Picking a crystal by its minimum direct gap: a look at sheets that contain lead

We are looking for a crystal with a minimum direct gap of 2.95 eV, within 0.10 eV, among 8 sheets that contain lead. The minimum direct gap of each candidate is calculated with r2SCAN+D3(BJ) in VASP, one by one. We can start from earlier results, which give the following values of mean nearest-neighbour distance for the candidates.

| candidate | form | mean nearest-neighbour distance (Å) |
|---|---|---|
| PbF4 | 2 layers | 2.043 |
| CdPbTe2 | 2 layers | 2.881 |
| ZrPbBr6 | single layer | 2.687 |
| PbI2 | parallel, I over Pb | 3.244 |
| SnPbI6 | single layer | 2.933 |
| PbO | 3 layers | 2.230 |
| HgPbTe2 | parallel, Te over a hollow | 2.890 |
| HgPbSe2 | 2 layers | 2.704 |

The choice is guided by a pattern seen earlier in sheets that contain lead. Those whose mean nearest-neighbour distance is larger mostly have a smaller minimum direct gap. The first candidate is CdPbTe2, with a minimum direct gap of 1.15 eV. The value lies below the target. A crystal with a smaller mean nearest-neighbour distance should help, so PbO (2.230 Å) is next, giving 2.93 eV. That settles it: this crystal is the one we were after.